Which of 17 crystals of space group R3m has a maximum zone-centre phonon frequency without LO shift of 576.92 cm⁻¹, within 40.00 cm⁻¹? We calculate the maximum zone-centre phonon frequency without LO shift with PBE in Quantum ESPRESSO, one candidate at a time. Here are the candidates with their mean atomic mass, which is known in advance.

```
candidate,mean atomic mass (u)
AlInHgO4,58.1
AlB3N4,14.4
Hg4Te3Se,158.0
Al2GaB2N5,21.5
CuAgCl2,60.6
CdHgTeSe,129.9
MgZn4S5,44.6
Mg2ZnCdO4,36.3
Al5As3P2,42.2
Al2O3,20.4
ZnCdO2,52.4
ZnSiN2,30.4
TiSnPb2O6,67.7
GaBP2,35.6
CsKICl,83.6
BaSrSO,68.3
ScBN2,20.9
```

Earlier results for crystals of space group R3m show that those with a higher mean atomic mass mostly have a lower maximum zone-centre phonon frequency without LO shift. We use this to guide the choice of the next candidate. We begin with CuAgCl2. Its maximum zone-centre phonon frequency without LO shift comes out as 238.84 cm⁻¹. Too low. The next choice is Al2GaB2N5, with a lower mean atomic mass of 21.5 u, and it yields 1133.64 cm⁻¹. The linear estimate from the last two results is a mean atomic mass of about 45.8 u. The closest remaining candidate is MgZn4S5, with 44.6 u, and it yields 383.18 cm⁻¹. From a linear estimate, a mean atomic mass of about 38.6 u should hit the target. Of the remaining crystals, Mg2ZnCdO4 is closest at 36.3 u, and its result is 571.31 cm⁻¹. This result meets the tolerance, so this crystal is the one we wanted.